The target is a formation energy of -0.612 eV/atom, within 0.020 eV/atom. There are 10 crystals of space group P-6m2 that contain sulfur to choose from. Candidates are calculated one by one, using rev-vdW-DF2 in Quantum ESPRESSO. The table below shows the mean nearest-neighbour distance for each candidate. These values come from earlier calculations.

```
candidate  mean nearest-neighbour distance (Å)
WMoSe2S2                                 2.477
ZrMo3S8                                  2.451
ReW2MoS8                                 2.412
TaReSe2S2                                2.495
WMoS4                                    2.415
TaNbW2S8                                 2.446
TiMo3S8                                  2.414
ZrReTe2S2                                2.681
HfMo3S8                                  2.446
HfWMo2S8                                 2.446
```

For crystals of space group P-6m2 that contain sulfur, earlier results link two properties. When the mean nearest-neighbour distance is larger, the formation energy is mostly higher. The search follows this trend.

The first candidate is WMoS4. Its formation energy comes out at -1.008 eV/atom.

The value falls short. So the search moves to a larger mean nearest-neighbour distance. Next is TaReSe2S2, with 2.495 Å. It yields -0.616 eV/atom.

The value lies within the tolerance. The crystal we wanted has been found.